Which biaxial strain in the (0001) plane brings the volume per atom of WS2 (R3m) to 17.6 Å³, within 0.1 Å³? r2SCAN+D3(BJ) calculations in VASP are made at several settings to find out. Runs are available only at -2.4, -1.2, 0, +1.2 and +2.4 %.

The first run, at 0 %, gives 18.0 Å³.

It is known that stretching a crystal usually gives it more volume. The value so far being too high, −2.4 % was chosen next and gave 17.3 Å³.

A linear estimate points to roughly −1.4 %, so the next run is at the nearest setting, −1.2 %. It gives 17.6 Å³.

The value is close enough to the target, so no further run is needed. The search took three runs.